# AlBiO3 (Pmm2): solving for the pressure that yields a given mean nearest-neighbour distance

This search looks for the pressure that brings the mean nearest-neighbour distance of AlBiO3 (Pmm2) to 2.0056 Å within 0.0030 Å, using VASP with PBE. The settings available for a run are 0, 3, 6 and 12 GPa, and nothing in between.

Running at 0 GPa first, we obtain 2.0197 Å.

Running 3 GPa next gives 2.0040 Å. This setting was chosen because the value was too high and pressure usually brings the atoms closer together.

This is within the tolerance of the target, so the search stops here.